The task is to pick, from 14 crystals that contain aluminium, one with a density of 4.750 g/cm³, allowing 0.100 g/cm³ either way. The density of each candidate is calculated with PBE in the unnamed plane-wave code, one at a time. The table below gives the known mean atomic mass of each candidate.

\begin{tabular}{lrr}
\hline
candidate & structure & mean atomic mass (u) \\
\hline
Al2GaSb3 & P6/mmm & 81.49 \\
AlIn2Sb3 & I-4m2 & 103.65 \\
LuAl3N4 & P3m1 & 38.99 \\
Y3AlN4 & I4/mmm & 43.72 \\
Al3Ga3N2 & P3m1 & 39.77 \\
Al4Cu & F-43m & 34.29 \\
AlH2 & I4\_1/amd & 9.67 \\
Al3Co2Ni & P4/mmm & 42.92 \\
Al3H2 & P-62m & 16.59 \\
ScAl4 & P6\_3/mmc & 30.58 \\
Al5H & P4mm & 22.65 \\
Al4Cl & Im-3m & 28.68 \\
AlGa5P6 & P31m & 46.79 \\
AlSn & WC type & 72.85 \\
\hline
\end{tabular}

Earlier results for crystals that contain aluminium show that those with a higher mean atomic mass mostly have a higher density. We used this to guide our choice of candidates. We begin the search with Al4Cu and obtain a density of 2.797 g/cm³. That lies below the target, so we move to AlSn, which has a higher mean atomic mass of 72.85 u. The calculation gives 4.772 g/cm³. This crystal fulfils the target of 4.750 g/cm³. It is the one we were looking for, found after two runs.